### Matching a wanted formation energy with one of the crystals of four elements

To find which of 11 crystals of four elements has a formation energy of -2.35 eV/atom, within 0.10 eV/atom, we run PBEsol calculations in GPAW on one candidate at a time. We already have the mean atomic mass for all of them, as listed below.

| candidate | structure | mean atomic mass (u) |
|---|---|---|
| SrTaP2Cl | Ima2 | 73 |
| Ta2NbSbO10 | Pmm2 | 53 |
| NiPtMo2Si4 | Pm | 70 |
| Al6As3P2N | P3m1 | 39 |
| LiGaCdPt | F-43m | 96 |
| MgSc4NiO8 | F-43m | 28 |
| KAl2TlF8 | Cmmm | 37 |
| K2ScCuI6 | Fm-3m | 95 |
| HfTa2W2C5 | C2/m | 97 |
| CsSc2AsC | P4mm | 62 |
| Ti6TaNbSi8 | Cmmm | 49 |

We can use a trend from earlier results: in crystals of four elements, a higher mean atomic mass usually comes with a higher formation energy. The first candidate is LiGaCdPt, with a formation energy of -0.51 eV/atom. Too high. We pick a crystal with a lower mean atomic mass, Ta2NbSbO10 (53 u), and get -2.38 eV/atom. Ta2NbSbO10 meets the target with -2.38 eV/atom, after two runs.